# Finding the strain along [001] under uniaxial stress that gives WSi2 (I4/mmm) a target basal-plane product of resistivity and mean free path

The target is a basal-plane product of resistivity and mean free path of 54.66 ×10⁻¹⁶ Ω m² for WSi2 (I4/mmm), within 0.07 ×10⁻¹⁶ Ω m². We calculate with r2SCAN in the unnamed code to locate the strain along [001] under uniaxial stress that gives it. Runs are available at -1.5, 0, +1.5 and +3 % and at no other setting.

The search begins at 0 %, which gives 55.25 ×10⁻¹⁶ Ω m².

The value lies above the target. With only one run, the direction is unclear, so a second run at +1.5 % follows and gives 55.01 ×10⁻¹⁶ Ω m².

From the last two runs, a linear estimate puts the target at about +3.7 %. The run at +3 %, the nearest available setting, returns 54.70 ×10⁻¹⁶ Ω m².

This falls inside the tolerance, and no further run is needed.